# Locating the pressure at which Ta2Al (P4_2/mnm) reaches a set lattice parameter a

We search for the pressure that brings the lattice parameter a of Ta2Al (P4_2/mnm) to 9.72 Å, allowing 0.01 Å, using PBEsol in Quantum ESPRESSO. Calculations can be done at 0, 2.5, 5, 7.5 and 10 GPa only, which sets the resolution of the answer.

We start at 0 GPa and obtain 9.84 Å. The value so far is too high. Since pressure usually shortens the lattice parameters, the next run moves to 5 GPa. It gives 9.76 Å.

From the last two runs, a linear estimate gives 7.5 GPa. At 7.5 GPa, the closest available setting, the result is 9.72 Å. This is within the tolerance, so the search stops here.